The biaxial strain in the (100) plane at which LiPSe2 (Cc) reaches a target minimum direct gap

At which biaxial strain in the (100) plane does the minimum direct gap of LiPSe2 (Cc) come to 1.153 eV, within 0.010 eV? I answered this with calculations using SCAN in GPAW 26.7.0. I took the geometries from a prior relaxation with PBE. Only 0, +0.8, +1.6 and +2.4 % can be used as settings.

A first run at +0.8 % results in 1.239 eV. This is above the target, and a single run does not show which way to go, so I made a second run at +2.4 %. It gives 1.367 eV. Drawing a straight line through the two most recent results puts the target at roughly -0.28 %. The nearest setting I can use is 0 %. It gives 1.158 eV. The value is within the tolerance, so the search was complete after three runs.